At which pressure does the volume per atom of Zr2Pb2N3F3 (Pmmm) come to 13.9 Å³, within 0.1 Å³? I used PBE calculations in VASP to find out. Calculations are possible at 0, 5, 10 and 15 GPa only, and at no other setting.

At 0 GPa, the first run gives 15.4 Å³. The current value is too high. From physics, pressure lowers the volume per atom. The next setting is therefore 5 GPa, and there the value is 14.8 Å³. The change went the right way but fell short. Going further, to 10 GPa, gives 14.3 Å³. The linear estimate from the last two runs is about 14.0 GPa. I used 15 GPa, the nearest setting available, and it gives 13.9 Å³. The result meets the target of 13.9 Å³ within the tolerance, so the search ends after four runs.

All runs are collected in the following table in the order in which they were carried out.

\begin{tabular}{lr}
\hline
pressure (GPa) & volume per atom (Å³) \\
\hline
0 & 15.4 \\
5 & 14.8 \\
10 & 14.3 \\
15 & 13.9 \\
\hline
\end{tabular}